The task is to find which of 10 crystals with the spinel structure has a maximum zone-centre phonon frequency without LO shift of 748.8 cm⁻¹, within 20.0 cm⁻¹. Single-candidate runs with PET-OMat-S in UPET are used. For each candidate, the mean nearest-neighbour distance from earlier calculations is as follows.

```
candidate,mean nearest-neighbour distance (Å)
Ga2CdS4,2.501
Cr2NiS4,2.246
K2WO4,2.095
LiCo2O4,1.909
MnIn2O4,2.153
Pt2SiO4,1.854
Rb2WO4,2.139
HfFe2O4,2.034
Cr2NiSe4,2.383
La2MgS4,2.657
```

Trend for crystals with the spinel structure from earlier results: larger mean nearest-neighbour distance, mostly lower maximum zone-centre phonon frequency without LO shift. The search follows this trend.

Starting with MnIn2O4 gives 552.0 cm⁻¹.

Too low. Moving to a smaller mean nearest-neighbour distance, LiCo2O4 (1.909 Å) is calculated next and gives 610.6 cm⁻¹.

The result is too low. Pt2SiO4, with a smaller mean nearest-neighbour distance of 1.854 Å, follows and gives 738.6 cm⁻¹.

With a deviation from 748.8 cm⁻¹ inside the tolerance, this crystal is the one sought.